At which biaxial strain in the (0001) plane does the mean nearest-neighbour distance of WTe2 (P6_3/mmc) reach 2.746 Å, within 0.001 Å? Calculations with rev-vdW-DF2 in VASP are used to find out. Runs can be done only at 0, +0.8, +1.6 and +2.4 %, and at no other settings.

The first run, at 0 %, gives 2.737 Å. The current value is too low. It is known that stretching a crystal usually moves its atoms apart, so +0.8 % is the sensible next setting. It gives 2.742 Å. The last two runs, joined by a straight line, suggest about +1.44 %. At +1.6 %, the nearest setting on offer, the result is 2.747 Å. The run at +1.6 % gives 2.747 Å and meets the target. The search took three runs in total.